Finding the biaxial strain in the plane normal to [111] at which LiF (rock salt) reached a chosen band gap

We searched for the biaxial strain in the plane normal to [111] at which LiF (rock salt) had a band gap of 8.57 eV, allowing a deviation of 0.03 eV. All runs used PBEsol in the unnamed code. We restricted ourselves to -2.5, -1.67, -1.25, -0.83, -0.42, 0, +0.42, +0.83, +1.25, +1.67, +2.08 and +2.5 %, because no calculations could be carried out at any other setting.

We began with a run at 0 %, which gave 9.05 eV.

The value was above the target, but a single run did not show the direction to move in. We tried +2.5 % next and got 8.59 eV.

Since this was close enough to the target of 8.57 eV, no further runs were needed.